Screening crystals that contain barium for a target effective electron mass

Among 10 crystals that contain barium, the task is to find a crystal whose effective electron mass is 0.278 mₑ to within 0.020 mₑ. The effective electron mass is calculated with GLLB-SC, in GPAW 26.7.0, candidate by candidate. All structures were relaxed with PBEsol before these calculations.

Earlier calculations supply the band gap for the candidates, tabulated here.

```
candidate  structure  band gap (eV)
BaBeTe2         R-3m          1.558
BaCa2As2      Cmc2_1          1.850
Ba3CdF8        Pm-3m          8.834
Ba3Te2Se        P3m1          3.423
Ba2PCl          R-3m          2.778
BaS        rock salt          4.426
BaCaTi2O6     P4/mmm          3.917
BaCdF4        P4/mmm          7.608
BaTeSe            Cc          1.091
BaSrSi2N4     Cmc2_1          5.435
```

In crystals that contain barium, as earlier results show, a larger effective electron mass mostly accompanies a larger band gap. The search uses this as a guide. Starting with Ba3CdF8, the calculated effective electron mass is 0.789 mₑ. Above target. Next is BaCa2As2, whose band gap is smaller, at 1.850 eV. It returns 0.425 mₑ. As the value is above the target, BaTeSe is chosen next for its smaller band gap of 1.091 eV. It yields 0.148 mₑ. A linear estimate from the last two results places the target near a band gap of 1.447 eV. The closest remaining candidate is BaBeTe2, at 1.558 eV, which gives 0.393 mₑ. Search closed without a match. On the results so far and the rule guiding the search, the wanted crystal should have a band gap between 1.091 eV and 1.558 eV, but none of the untried candidates falls within that range. The nearest result was that of BaBeTe2, at 0.393 mₑ.